A computational search of crystals of space group P2/m that contain palladium for a specified degree of spin polarisation near the Fermi level

Using PBEsol in Quantum ESPRESSO, we calculate the degree of spin polarisation near the Fermi level of 9 crystals of space group P2/m that contain palladium in sequence until one reaches 79.8 % within 0.6 %.

The table lists the volume per atom for every candidate, taken from previous calculations.

| candidate | volume per atom (Å³) |
|---|---|
| Ni2PdPt | 12.85 |
| CoNiPdPt | 12.90 |
| CoPd2Pt | 13.85 |
| FeCoPd2 | 13.04 |
| FeNiPd2 | 13.03 |
| Ni7Pd | 11.00 |
| CoNi2Pd | 11.63 |
| FeNiPdPt | 13.04 |
| FeCoNiPd | 11.85 |

Prior data on crystals of space group P2/m that contain palladium link a larger volume per atom with a lower degree of spin polarisation near the Fermi level in most cases. This relation directs the search.

For CoNiPdPt, the first candidate, the degree of spin polarisation near the Fermi level comes out as 71.8 %.

To raise the result, the search moves to a smaller volume per atom with FeCoNiPd (11.85 Å³), which gives 68.0 %.

Contrary to the expected trend, FeCoNiPd moves the result away from the target. The volume per atom is clearly not the whole story. Since the value lies below the target, we choose Ni7Pd, a crystal with a smaller volume per atom (11.00 Å³). It returns 79.5 %.

This is the crystal sought, and the search ends after three runs.